Using MACE-MPA-0 in MACE, we seek the pressure for which the volume per atom of YGaIn2N4 (Pm) comes to 14.743 Å³, allowing a tolerance of 0.040 Å³. Runs were possible at 0, 1.5, 3 and 6 GPa and at no other settings, which limits the question to these points.

Starting at 0 GPa, the calculation returns 15.481 Å³. The value so far was too high. Because pressure lowers the volume per atom, the next run used 1.5 GPa, which gave 15.272 Å³. Drawing a straight line through the last two results places the target near 5.3 GPa. The run at 6 GPa, the nearest possible setting, gives 14.731 Å³. This lies within the tolerance, so the search ends here.